We look for the strain along [11-20] under uniaxial stress that gives Ta5N6 (P6_3/mcm) a density of 13.382 g/cm³, to within 0.008 g/cm³. Each run is a PBE calculation in VASP. Each run must use one of the listed settings. These are -0.8, 0, +0.8 and +1.6 %.

The search begins at 0 %, with a result of 13.327 g/cm³.

We know that stretching a crystal usually lowers its density. The current value is too low. This points to -0.8 % as the next setting. The result is 13.380 g/cm³. That is close enough to 13.382 g/cm³. The search stops after two runs.